## Finding the right pressure for a chosen volume per atom in MoSnO4F2 (Pmmm)

At which pressure does the volume per atom of MoSnO4F2 (Pmmm) reach 15.05 Å³, give or take 0.03 Å³? Calculations with WC in SIESTA 5.4.2 can answer that. Runs are possible at 0, 2, 4 and 6 GPa, and at no other settings.

At 0 GPa, the first calculation comes out at 15.45 Å³. With the current value too high, we can use a simple physical fact. Pressure lowers the volume per atom. Following this, the search moves to 2 GPa and obtains 15.24 Å³. On a straight line through the last two points, the target sits at about 3.8 GPa. The closest setting available is 4 GPa, with a result of 15.03 Å³. With 15.03 Å³ at 4 GPa, the target is met after three runs.